### A crystal with the target density among crystals of space group Pmc2_1

I looked for a crystal among 9 crystals of space group Pmc2_1 with a density of 8.72 g/cm³, within 0.20 g/cm³, calculating the density for one candidate at a time with PET-OMat-S in UPET. I used the already known mean atomic masses of the candidates, collected in the following table.

```json
[
  {"candidate": "NiPdSn2", "mean atomic mass (u)": 101},
  {"candidate": "VCo4Ge", "mean atomic mass (u)": 60},
  {"candidate": "Fe2CS", "mean atomic mass (u)": 39},
  {"candidate": "NiPdSi2", "mean atomic mass (u)": 55},
  {"candidate": "CrFeB2", "mean atomic mass (u)": 32},
  {"candidate": "NiPdGe2", "mean atomic mass (u)": 78},
  {"candidate": "MnFeP2", "mean atomic mass (u)": 43},
  {"candidate": "GaIr2Ge", "mean atomic mass (u)": 132},
  {"candidate": "NiPtGe2", "mean atomic mass (u)": 100}
]
```

Earlier results for crystals of space group Pmc2_1 show that those with a higher mean atomic mass mostly have a higher density. I used this to guide the choice of the next candidate.

For the first candidate, GaIr2Ge, the calculation gives 14.11 g/cm³.

Since the result exceeds the target, the next candidate has a lower mean atomic mass. I took VCo4Ge (60 u) and obtained 8.76 g/cm³.

With this result, the crystal meets the target value 8.72 g/cm³, and no further candidates were needed.